# Finding the share of Ti replaced by Zr that gives TiN (rock salt) its wanted Poisson's ratio

This search targets a Poisson's ratio of 0.240, within 0.001, for TiN (rock salt). The variable is the share of Ti replaced by Zr, and PBEsol calculations in Quantum ESPRESSO supply each value. Runs are available at 0, 25, 50, 75 and 100 % and at no other settings.

The search starts at 75 %, where the result is 0.245. The first value is too high, but the way down is not yet clear. A run at 25 % gives 0.233. The two most recent runs define a straight line that meets the target at about 54 %. The run at 50 %, the nearest available setting, gives 0.241. With this result inside the tolerance, the search concludes.